At what strain along [001] under uniaxial stress does the band gap of B3AsO6 (C2) come to 4.195 eV (within 0.010 eV)? To find out, we ran PBEsol calculations in SIESTA 5.4.2. The crystal structures had been relaxed with r2SCAN before these calculations. Runs can only be done at the following settings: 0, +1, +2 and +3 %.

The first result, at 0 %, is 4.484 eV. The first run already used the setting at one end of the range, and the result came out too high. That leaves only the settings on one side, so the next run uses +2 %, which gives 4.297 eV. A linear estimate from the last two runs gives about +3.1 %. The nearest setting we can use is +3 %, and it gives 4.192 eV. The target of 4.195 eV is met within the tolerance, and the search ends here.